Screening sheets that contain tin by ionisation energy

Looking among 9 sheets that contain tin for an ionisation energy of 4.867 eV within 0.040 eV. Ionisation energy is calculated for one candidate at a time, with LDA in SIESTA 5.4.2. Geometries come from an earlier relaxation with rev-vdW-DF2. Each candidate already has a calculated band gap, listed below.

```json
[
  {"candidate": "GeSnSb4Te8", "form": "single layer", "band gap (eV)": 0.57},
  {"candidate": "BaSnF4", "form": "single layer", "band gap (eV)": 4.34},
  {"candidate": "HfSnO3", "form": "single layer", "band gap (eV)": 3.41},
  {"candidate": "SnSb2Te4", "form": "2 layers", "band gap (eV)": 0.36},
  {"candidate": "SnO", "form": "4 layers", "band gap (eV)": 0.42},
  {"candidate": "ZrSnF6", "form": "2 layers", "band gap (eV)": 4.02},
  {"candidate": "GeSnPI", "form": "single layer", "band gap (eV)": 1.04},
  {"candidate": "SnSe", "form": "2 layers", "band gap (eV)": 0.81},
  {"candidate": "SnBiSbTe4", "form": "single layer", "band gap (eV)": 0.74}
]
```

Among sheets that contain tin, a larger band gap has mostly gone with a higher ionisation energy in earlier results. The choice follows this.

Beginning with BaSnF4, the result is 5.675 eV.

To bring the result down, HfSnO3 was tried, having a smaller band gap of 3.41 eV. It gives 5.548 eV.

The result is too high, so GeSnPI follows, its band gap smaller at 1.04 eV. Result 5.478 eV.

This is too high, so a crystal with a smaller band gap is taken next: SnSb2Te4, whose band gap is 0.36 eV. It gives 4.870 eV.

This is the crystal sought, found after four runs.